## Finding a crystal with a chosen volume per atom among crystals of space group P3m1 that contain carbon

Calculations with LDA in CP2K are used to find, among 10 crystals of space group P3m1 that contain carbon, one whose volume per atom is 12.6 Å³ within 0.4 Å³. Candidates are taken one at a time. For every candidate, the mean atomic mass is known in advance:

```
candidate	mean atomic mass (u)
Si4GeC3	27.63
Ge2SnPb5C4	112.33
GeSn2C	80.52
Sn2C	83.14
ZrMoCN	53.30
Ge2SnC3	50.00
Si3Ge3C2	40.77
GeSn6C5	70.41
GeSn4C3	72.94
GeSiC2	31.18
```

Previous work on crystals of space group P3m1 that contain carbon shows that a higher mean atomic mass usually goes with a larger volume per atom. Within crystals of space group P3m1 that contain carbon, this serves as a guide when choosing which candidate to calculate. The first candidate is GeSn6C5, with a volume per atom of 16.8 Å³. This is too high, so the next candidate has a lower mean atomic mass: Si3Ge3C2, with 40.77 u. It gives 14.8 Å³. Too high, so the search moves to a lower mean atomic mass. Si4GeC3, at 27.63 u, yields 12.7 Å³. Being within the tolerance, this crystal satisfies the search, and no further candidates are examined.